### A search among crystals of space group I-42d that contain phosphorus for a given minimum direct gap

The aim is to find, among 9 crystals of space group I-42d that contain phosphorus, one whose minimum direct gap is 2.042 eV within 0.040 eV. Candidates are done one at a time, with HSE06 in VASP 6.6.1.

The candidates and their formation energies from earlier calculations are listed in the table.

| candidate | formation energy (eV/atom) |
|---|---|
| CdGeP2 | -0.1539 |
| ZnPbP2 | -0.0398 |
| MgSiP2 | -0.4943 |
| ZnGeP2 | -0.2700 |
| MgPbP2 | -0.1635 |
| MgGeP2 | -0.3755 |
| CdSiP2 | -0.2663 |
| CuPN2 | -0.3278 |
| ZnSnP2 | -0.2504 |

Among crystals of space group I-42d that contain phosphorus, those with a higher formation energy mostly have a smaller minimum direct gap. Earlier results show this. The search uses it.

1. The first calculation, for CdGeP2, gives 1.708 eV.
2. Since this falls short of the target, the search moves to a lower formation energy. MgPbP2 has -0.1635 eV/atom and gives 1.147 eV.
3. This is a step away from the target, contrary to the rule of thumb. The formation energy of MgPbP2 did not predict it well. The search continues. Since the result is too low, the next candidate has a lower formation energy. I chose ZnGeP2 (-0.2700 eV/atom), which gives 2.093 eV.
4. Joining the last two results with a straight line gives a target formation energy of about -0.2643 eV/atom. Next is CdSiP2, the closest left at -0.2663 eV/atom. It gives 2.036 eV.

This crystal meets the target of 2.042 eV. The search stops here.